The ionisation energy of MoTe2 (single layer) should reach 4.84 eV, within 0.01 eV. The share of Mo replaced by W needed for this is found from PBEsol calculations in GPAW. Calculations are available only at the following settings: 0, 33.3, 66.7 and 100 %.

The run at 100 % comes first and gives 4.76 eV.

Since the first run sat at the edge of the available settings and fell short, the next run uses 33.3 % from the remaining side. The result is 4.88 eV.

By a linear estimate, the target lies at about 56 %. The next run uses the nearest available setting, 66.7 %, and gives 4.82 eV.

The target of 4.84 eV falls between the results for 33.3 % and 66.7 %, which are neighbours among the available settings. Neither result is within the tolerance, so the search ends without a match. The nearest value, 4.82 eV, comes from 66.7 %, and linear interpolation places the target at about 56 %.